The biaxial strain in the (001) plane that brings the volume per atom of LuScTa2O8 (P2) to 11.731 Å³ ± 0.020 Å³ is sought, using MACE-MPA-0+D3(BJ) in MACE. Calculations can be set up at -2.25, -1.5, -0.75 and 0 % and at no other settings.

A first calculation at 0 % yields 12.088 Å³.

The current value is too high, and stretching a crystal usually gives it more volume. The search therefore moves to -1.5 %. The result there is 11.862 Å³.

The last two runs, joined by a straight line, meet the target at roughly -2.37 %. The next run is at -2.25 %: 11.743 Å³.

The result lies within the tolerance, and no further runs are needed.